I am searching for the share of P replaced by As that brings the mean nearest-neighbour distance of CaBe2P2 (P-3m1) to 2.4575 Å, within 0.0050 Å. Each run is a PBE calculation in the unnamed plane-wave code. For this, I am restricted to runs at 0, 25, 50, 75 and 100 %.

First setting tried: 25 %. Result: 2.3679 Å.

That is too low, and one run does not tell me which way to go, so I made a second run at 0 %. It gives 2.3620 Å.

Wrong direction. Next is 50 %, on the other side, which gives 2.3896 Å.

Still short of the target after a step the right way. I tried 75 %, further on: 2.4097 Å.

Right direction, not far enough. Next is 100 %, further on, which gives 2.4550 Å.

This is within tolerance, so the search ends after five runs.